# The Drude plasma energy across crystals that contain nitrogen and the choice of a candidate

Which of 10 crystals that contain nitrogen has a Drude plasma energy of 2.77 eV, to within 0.20 eV? To answer this, the Drude plasma energy is calculated candidate by candidate with r2SCAN, using VASP.

The table below gives, for each candidate, the volume per atom obtained in earlier calculations.

| candidate | structure | volume per atom (Å³) |
|---|---|---|
| ZrHf2CN2 | Imm2 | 12.013 |
| HfN | rock salt | 11.478 |
| Ba2N | R-3m | 35.454 |
| NbAlN2 | P3m1 | 11.955 |
| HfW2N | Cmmm | 14.611 |
| HfTiCN | P3m1 | 10.999 |
| ZrNb2CN2 | I4/mmm | 11.439 |
| LaN2 | fluorite | 16.471 |
| NbMo2CN2 | I4mm | 10.820 |
| Mo2N | rutile | 12.409 |

The choice of candidate follows a trend seen in earlier results for crystals that contain nitrogen: where the volume per atom is larger, the Drude plasma energy is mostly lower.

As the first candidate we take ZrNb2CN2. Its Drude plasma energy comes out at 7.11 eV. This is too high, so the next candidate should have a larger volume per atom. We choose Ba2N, whose volume per atom is 35.454 Å³, and obtain 2.13 eV. Since the result lies below the target, we turn to a crystal with a smaller volume per atom, namely LaN2 at 16.471 Å³. It gives 5.36 eV. With the target set at 2.77 eV, the computed values and the rule behind the search indicate that the crystal sought should have a volume per atom somewhere between 16.471 Å³ and 35.454 Å³. None of the untried candidates lies in that range, so the search ends after three runs. The result that came nearest was 2.13 eV, obtained for Ba2N.